# Choice of share of Zn replaced by Mg for a required density in ZnSiO3 (Ibam)

For ZnSiO3 (Ibam), which share of Zn replaced by Mg gives a density of 2.4 g/cm³ within 0.1 g/cm³? Calculations with PBEsol in the unnamed plane-wave code answer this. Runs are possible at 0, 25, 50, 75 and 100 % only.

First run, at 25 %: 3.1 g/cm³.

Above target. We try 75 % to learn which way to move. It gives 2.6 g/cm³.

A straight line through the last two runs reaches the target at about 95 %. The nearest available setting is 100 %. It gives 2.4 g/cm³.

That meets the target of 2.4 g/cm³ within the tolerance. No further runs are needed.